Among 10 crystals of space group I4/mcm, which one reaches a volume per atom of 18.6 Å³ within 0.6 Å³? The volume per atom is calculated for a single candidate at a time, using PBE in VASP. The mean atomic mass of each candidate is already known and is listed below.

| candidate | mean atomic mass (u) |
|---|---|
| ScGaO3 | 33 |
| SrNbO3 | 46 |
| DyHo4Mn2Sb | 132 |
| ScInO3 | 42 |
| HfPbO3 | 87 |
| ScAlO3 | 24 |
| InS | 73 |
| Co2Ir | 103 |
| YFe9Sn4 | 76 |
| TiMn2Bi | 92 |

For crystals of space group I4/mcm, earlier results suggest that the volume per atom is mostly larger where the mean atomic mass is higher. We let this guide the search. The first candidate is YFe9Sn4, and its volume per atom comes out as 16.0 Å³. To bring the result up, we choose TiMn2Bi, whose mean atomic mass is higher at 92 u. The calculation gives 18.3 Å³. The value agrees with the target within the tolerance, and the search is complete after two runs.